Aim: find among 15 crystals that contain gallium one whose minimum direct gap is 2.718 eV, within 0.100 eV. Candidates are run one by one with PBEsol in GPAW. Before these calculations, all structures were relaxed with r2SCAN. For guidance, the known mean atomic mass of each candidate:

```
candidate            mean atomic mass (u)
Ga2O3 (Pbcn)                           37
GaAlP2 (I-42d)                         40
Ga2O3 (R-3c)                           37
Ga3SbAsP (Imm2)                        73
ZnGa2S4 (I-4)                          48
Ga2AsP (P3m1)                          61
AlGaIn6Se8 (Amm2)                      89
AlGaIn6S8 (Amm2)                       65
GaInN2 (P3m1)                          53
Sc3Al3Ga2As8 (Cmm2)                    60
GaAlN2 (P-4m2)                         31
Al2GaAsP2 (Imm2)                       43
AlGa2InO6 (R3)                         38
ZnGaNO (Pmc2_1)                        41
AlGa2InP4 (P-42m)                      51
```

The choice is steered by earlier results for crystals that contain gallium, in which mean atomic mass and minimum direct gap mostly move in opposite directions, a higher mean atomic mass going with a smaller minimum direct gap.

The first candidate is GaAlP2, and its minimum direct gap comes out as 1.528 eV. That is too low, so a crystal with a lower mean atomic mass is next: GaAlN2, whose mean atomic mass is 31 u. It gives 2.882 eV. That is too high, so a crystal with a higher mean atomic mass is next: Ga2O3 (R-3c), whose mean atomic mass is 37 u. It gives 2.865 eV. As the result is above the target, the next candidate should have a higher mean atomic mass. AlGa2InO6, at 38 u, comes out at 2.780 eV. That is the one. Four runs in all.